Which of the crystals that contain gallium has the wanted band gap?

Here the question was which of 11 crystals that contain gallium reaches a band gap of 0.872 eV, to within 0.060 eV. The candidates were done one after another with WC in GPAW. The crystal structures themselves had been relaxed beforehand with a different method, PBE. The mean atomic mass of every candidate was known beforehand. Here it is:

| candidate | structure | mean atomic mass (u) |
|---|---|---|
| Mn4AlGaB4 | C2/m | 36 |
| Mn2AlGa | Pmmm | 52 |
| AlGaBAs3 | C222_1 | 55 |
| YGa2B3N6 | P3m1 | 29 |
| GaAlP2 | Pmc2_1 | 40 |
| Ga2In2Te3Se | Fmm2 | 104 |
| ScGa2B3N6 | P3m1 | 25 |
| Al2GaIn3As4P2 | C2 | 69 |
| ScAl2GaO6 | R3 | 26 |
| GaIn2SbAs2 | P-3m1 | 95 |
| AlGa2Sb3 | Imm2 | 89 |

The choice is guided by earlier results for crystals that contain gallium: in those, a higher mean atomic mass mostly came with a smaller band gap. For the first run I took ScAl2GaO6, and the result is 4.110 eV. Too high, so the next choice is a crystal whose mean atomic mass is higher. That is Ga2In2Te3Se, at 104 u, and it comes out at 0.000 eV. The last two results, joined by a straight line, reach the target at a mean atomic mass near 87 u. AlGa2Sb3 is the nearest remaining candidate, at 89 u, and comes out at 0.177 eV. A straight line through the last two results puts the target at a mean atomic mass of about 30 u. Of the crystals left, YGa2B3N6 comes nearest (29 u), and it gives 0.872 eV. This is close enough to the target of 0.872 eV, so the search ends here, after four runs.